Determination of the pressure at which GaN (Pm-3n) attains a specified density

The task is to find the pressure at which GaN (Pm-3n) has a density of 4.94 g/cm³, to within 0.02 g/cm³. The answer is sought through PBE calculations in the unnamed plane-wave code. Runs can be performed only at -2, -1, 0, 0.3, 0.7, 3, 5 and 10 GPa.

The initial run is made at 0 GPa and gives 4.82 g/cm³. The last value was too low, and pressure raises the density. Accordingly, 5 GPa is tried next and yields 4.99 g/cm³.

Drawing a straight line through the two latest results gives roughly 3.53 GPa. The run is made at 3 GPa, the nearest available, and returns 4.93 g/cm³. The search concludes at 3 GPa, where the value of 4.93 g/cm³ satisfies the target of 4.94 g/cm³, after three runs.

The following table gives every run, in the sequence in which it was performed.

| pressure (GPa) | density (g/cm³) |
|---|---|
| 0 | 4.82 |
| 5 | 4.99 |
| 3 | 4.93 |